The goal is a change in volume per atom of -1.0 % for ScInN2 (R-3m), with a tolerance of 0.1 %. We vary the pressure and calculate each case with PBEsol in SIESTA. Not every setting can be computed. The runs are limited to 2, 4, 6 and 8 GPa.

The first run, at 8 GPa, gives -3.8 %. The opening run, at one extreme of the settings, fell short of the target. Because of this, only settings on one side are left. We try 4 GPa next and obtain -2.0 %. Following the straight line through the last two runs leads to about 1.8 GPa. So the next run is at 2 GPa, which yields -1.0 %. The result lies within the tolerance, so no further runs are needed.

The runs described so far are gathered below. Each row is one run, listed in the order in which it was made.

| pressure (GPa) | change in volume (%) |
|---|---|
| 8 | -3.8 |
| 4 | -2.0 |
| 2 | -1.0 |